Search among crystals that contain boron for a given minimum direct gap

This section looks among 10 crystals that contain boron for one whose minimum direct gap lies within 0.200 eV of 3.811 eV. Each candidate was calculated in turn with HSE06@PBE in GPAW. The crystal structures were relaxed beforehand with a different method, PBEsol.

The following table gives the known mean atomic mass for every candidate.

| candidate | structure | mean atomic mass (u) |
|---|---|---|
| GaB2P3 | Imm2 | 30.71 |
| Al2B2AsP3 | Amm2 | 30.43 |
| Ga2BP3 | P3m1 | 40.53 |
| Al2B3N5 | C2 | 15.64 |
| Al3GaB2N6 | P3m1 | 21.36 |
| B2SbP | P-4m2 | 43.59 |
| Na3BS3 | C2/c | 25.14 |
| Ga2BAs3 | I-4m2 | 62.50 |
| InB3P4 | I-42m | 33.89 |
| B3PN2 | I-4m2 | 15.24 |

Among crystals that contain boron, a higher mean atomic mass has mostly gone with a smaller minimum direct gap in earlier results. This guided the choice of candidates.

A first calculation for GaB2P3 gave 1.506 eV. The value was too low. Al2B3N5 has a lower mean atomic mass (15.64 u) and gave 5.189 eV. A straight line through the last two results put the target at a mean atomic mass of about 21.28 u. Of the remaining candidates, Al3GaB2N6 came nearest (21.36 u) and gave 5.007 eV. The value was too high. Al2B2AsP3 has a higher mean atomic mass (30.43 u) and gave 1.302 eV. From the last two results, a linear estimate pointed to a mean atomic mass of about 24.29 u. Among the remaining candidates, Na3BS3 was closest, with 25.14 u, and its result was 3.792 eV. Its value matches the target of 3.811 eV within the tolerance, so this is the crystal I was looking for.